The task is to find the pressure that brings the band gap of AlB3N4 (P-6m2) to 2.403 eV, within 0.010 eV. Each run is a PBE+D3(BJ) calculation in Quantum ESPRESSO. Runs are available only at 0, 0.5, 1 and 1.5 GPa.

The starting point is 1 GPa. There the value is 2.232 eV.

This value is too low. One run does not show which way to go. So a second run is made at 0 GPa, and it gives 2.408 eV. The result is close enough to 2.403 eV. The search is complete after two runs.